### A search among crystals that contain gallium for a given volume per atom

This search covers 9 crystals that contain gallium. We seek a volume per atom of 11.84 Å³ within 0.60 Å³. Each candidate is calculated in turn with TPSS in VASP. The mean atomic mass is known for every candidate. It is listed below.

```
candidate     structure  mean atomic mass (u)
AlGa2As2N         I-4m2                 55.05
GaInAsP            P3m1                 72.61
Al2GaInSb4         Amm2                 90.69
Sr3GaO            Pm-3m                 69.72
Sc2GaInO6            R3                 37.04
AlGaIn4As3P3         Cm                 72.81
GaIn3AsN3          Amm2                 66.39
Al2Ga3N5          I-4m2                 33.32
Al3GaFe2             C2                 43.73
```

The choice follows a trend from earlier results for crystals that contain gallium: where the mean atomic mass is higher, the volume per atom is mostly larger. The search begins with Al2Ga3N5, which gives 11.18 Å³. Since the value is too low, we try Sc2GaInO6. Its mean atomic mass of 37.04 u is higher. The result is 11.63 Å³. The result is close enough to 11.84 Å³, so this is the crystal looked for.